### A crystal with the wanted effective electron mass among crystals that contain indium

Among 13 crystals that contain indium, I look for one with an effective electron mass of 0.04 mₑ, within 0.01 mₑ, calculating one candidate at a time with LDA in FLEUR MaX-R8.1. I relaxed the crystal structures beforehand with PBEsol, a different method from the one behind these values. Here is the minimum direct gap for each candidate, as known from earlier calculations.

```
candidate  structure  minimum direct gap (eV)
Al2GaInN4      P-42m                      1.9
ScIn2N3        P-3m1                      1.2
LiInS2          P3m1                      0.5
AlInO3           R32                      2.8
ZnAlInO4         R3m                      1.9
Sc4InN5         C2/m                      1.3
ScInN2           R3m                      1.4
AlGaInN3        P3m1                      0.9
Al2InSb3        P3m1                      0.5
InI             Cmcm                      1.0
AlIn4N5       I4/mmm                      1.0
Al3InN4         P3m1                      1.5
AlInAs2        P-4m2                      0.5
```

The choice follows a trend from earlier results for crystals that contain indium: a larger minimum direct gap mostly comes with a larger effective electron mass.

I start with InI, which gives 0.18 mₑ. That is too high, so I take a crystal with a smaller minimum direct gap next: Al2InSb3, whose minimum direct gap is 0.5 eV. It gives 0.04 mₑ. This meets the target 0.04 mₑ within the tolerance, and the search ends with this crystal.